Among 12 crystals of space group F-43m that contain tin, one with a density of 4.477 g/cm³, within 0.100 g/cm³, was sought. Each candidate was calculated in turn with PBE in VASP.

The mean atomic mass was available for all candidates before the search and is shown in the following table.

```
candidate  mean atomic mass (u)
Sn2C3                        55
MgSn4N                       86
Ge2Sn                        88
SnO2                         50
ZnSn4N                       92
ZrSnTe4                     120
SnC4                         33
Ta2Sn                       160
Rb4SrSn                      91
Zn4SnN                       66
Si2Sn                        58
SiSn5                       104
```

Candidates were chosen using a trend seen in earlier results for crystals of space group F-43m that contain tin, where a higher mean atomic mass mostly came with a higher density.

The first candidate was Ta2Sn, with a density of 11.333 g/cm³.

The value exceeded the target, so the search moved to a lower mean atomic mass, taking SnO2 (50 u). It gave 4.103 g/cm³.

From the last two results, a straight line pointed to a mean atomic mass of about 56 u. The remaining crystal closest to this was Sn2C3, with 55 u. Its result was 4.264 g/cm³.

This was too low, so a crystal with a higher mean atomic mass came next: Si2Sn, with a mean atomic mass of 58 u. It gave 4.410 g/cm³.

This crystal met the target of 4.477 g/cm³ and was therefore the one sought.